The search asks which of 11 crystals of space group P-4m2 has an elastic constant C13 of 63.3 GPa, within 3.0 GPa. The elastic constant C13 is calculated with PBEsol in ABINIT, one candidate at a time.

Values of the mean nearest-neighbour distance for all candidates, taken from earlier calculations, appear in the following table.

| candidate | mean nearest-neighbour distance (Å) |
|---|---|
| Ga2SbP | 2.46 |
| ScInN2 | 2.11 |
| InBN2 | 1.78 |
| GaBP2 | 2.11 |
| MgZnSe2 | 2.48 |
| CuInS2 | 2.33 |
| Ga3InSb4 | 2.68 |
| Si5Sn3 | 2.51 |
| GaAlP2 | 2.36 |
| MgHgS2 | 2.47 |
| MgHgSe2 | 2.59 |

In earlier results for crystals of space group P-4m2, a lower elastic constant C13 mostly appears together with a larger mean nearest-neighbour distance, and the search used this relation to decide which candidates to calculate.

1. The first candidate is InBN2, which gives 154.6 GPa.
2. Since the value lies above the target, the search moves to a larger mean nearest-neighbour distance and takes Ga2SbP (2.46 Å), which yields 45.8 GPa.
3. From a straight line through the previous two points, the target should correspond to a mean nearest-neighbour distance of about 2.35 Å. The candidate nearest to this is GaAlP2, with 2.36 Å, which gives 64.8 GPa.

This crystal is therefore the one the search was looking for, found after three runs.